## The surface energy of films that contain lithium and a search for a set value

Which of 14 films that contain lithium has a surface energy of 1.06 J/m², within 0.08 J/m²? The surface energy is calculated with PET-OMat-S+D3(BJ) in UPET, one candidate at a time.

From earlier calculations, the candidates have the following mean nearest-neighbour distances:

```
candidate	crystal structure	film	mean nearest-neighbour distance (Å)
LiTaO3(010)	Cmcm	11.3 Å	1.892
LiAuTe4(010)	P2/c	13.1 Å	2.695
LiScS2(11-20)	R-3m	5.5 Å	2.454
LiInTe2(11-20)	P3m1	4.6 Å	2.711
LiAg3Cl4(100)	C2/m	19.1 Å	2.595
LiMgN(101)	P4_2/mmc	5.8 Å	2.086
LiSiNO(100)	Pca2_1	10.4 Å	1.695
LiMgP(10-10)	P-62m	22.7 Å	2.501
BaLiBi(10-10)	P-62m	7.3 Å	3.179
Li2TiO3(010)	C2/c	8.6 Å	1.906
LiNbO3(11-20)	R3c	7.7 Å	1.897
Li2ScBiS4(010)	C2/m	3.8 Å	2.401
Li3Al2GaO6(010)	C2/m	8.5 Å	1.891
LiPN2(110)	I-42d	9.7 Å	1.710
```

Earlier results hold a useful trend for films that contain lithium. Their surface energies mostly fall as their mean nearest-neighbour distances rise, so a larger mean nearest-neighbour distance points to a lower surface energy, and this guides the choice.

The first candidate is Li2ScBiS4(010), with a surface energy of 0.66 J/m². Below the target: the next choice is Li2TiO3(010), with a smaller mean nearest-neighbour distance of 1.906 Å, giving 2.47 J/m². The value exceeds the target. A crystal with a larger mean nearest-neighbour distance is next, LiMgN(101) with 2.086 Å, and it gives 1.12 J/m². This is the crystal sought. It was found after three runs.